For ZrPtSi2 (Pmn2_1), the biaxial strain in the (001) plane is varied until the mean nearest-neighbour distance comes within 0.0050 Å of 2.5241 Å, with each setting calculated in MACE 0.3.16 at the MACE-MPA-0 level. The available settings are limited to -3, -1.5, 0, +1.5 and +3 %, and no runs are possible at other values.

At 0 %, a value of 2.5795 Å is obtained in the first run.

The value obtained so far is too high. Since stretching a crystal usually moves its atoms apart, the next run is made with −3 %, which gives 2.5233 Å. Since 2.5233 Å, obtained at −3 %, is within the accepted tolerance, −3 % is taken as the result of the search.